For LiF (rock salt) I wanted the pressure at which the volume per atom reaches 6.92 Å³, within 0.06 Å³. I searched for it with LDA calculations in ABINIT 10.8.3. The available settings are 0, 5, 10 and 20 GPa. No runs are possible between or beyond these values.

The search began at 0 GPa, with a result of 7.44 Å³.
The value so far is too high. Since pressure lowers the volume per atom, I moved to 10 GPa, which gave 6.78 Å³.
The target is enclosed by the results at 0 GPa and 10 GPa, so the next run was at 5 GPa. That gave 7.07 Å³.
No setting met the tolerance. The target of 6.92 Å³ lies between the results for 5 GPa and 10 GPa, which are neighbouring settings, but neither result is close enough. The closer of the two is 10 GPa, at 6.78 Å³. A straight line between the two results reaches the target at about 7.6 GPa.